Our goal is a density of states near the Fermi level of 0.63 states/eV per atom, within 0.01 states/eV per atom, and the candidates are 10 crystals that contain oxygen. Each is calculated separately with optB86b-vdW using VASP 6.6.1. It should be kept in mind that the geometries come from a prior relaxation with PBEsol.

For each candidate, the mean atomic mass is known in advance, as shown in the following table.

| candidate | mean atomic mass (u) |
|---|---|
| KScRu2O6 (I-42m) | 38 |
| NaScRu2O6 (I-42m) | 37 |
| NbPb2SbO6 (Pmm2) | 73 |
| IrO2 (rutile) | 75 |
| LaFeO3 (cubic perovskite) | 49 |
| RbScRu2O6 (I-42m) | 43 |
| Sr2ScReO6 (Fm-3m) | 50 |
| SrCaRu2O6 (I-42m) | 43 |
| Sr2NbRuO6 (I4/m) | 47 |
| Sr3Fe2O5 (Immm) | 45 |

Earlier results for crystals that contain oxygen show that those with a higher mean atomic mass mostly have a lower density of states near the Fermi level. This trend guides the choice of which candidate to try next.

The first candidate is LaFeO3, and its density of states near the Fermi level comes out as 0.53 states/eV per atom. Since the value lies below the target, we turn to a crystal with a lower mean atomic mass, namely KScRu2O6 with 38 u, and obtain 0.63 states/eV per atom. This is within the tolerance around the target of 0.63 states/eV per atom, so the crystal sought has been found.